Calculations with PBE in the unnamed code are used to find out at which share of Ta replaced by Zr the distance to the site's neighbours of TaSi2 (Fddd) equals 2.9063 Å, within 0.0001 Å. Only the following settings are available for runs: 0, 6.25, 12.5 and 25 %.

The run at 12.5 % comes first and gives 2.9067 Å.

The first value lies above the target. To learn which way to move, we add a run at 25 %, giving 2.9138 Å.

That step led away from the target, so we go to the other side, to 0 %, and find 2.8848 Å.

The results at 0 % and 12.5 % bracket the target. A run at 6.25 %, between the two, yields 2.9060 Å.

No setting meets the target of 2.9063 Å. Its value lies between the results for the neighbouring settings 6.25 % and 12.5 %, but both miss the tolerance. The nearer one is 6.25 %, which gives 2.9060 Å. Interpolating linearly between them, the target would be reached at about 8.9 %.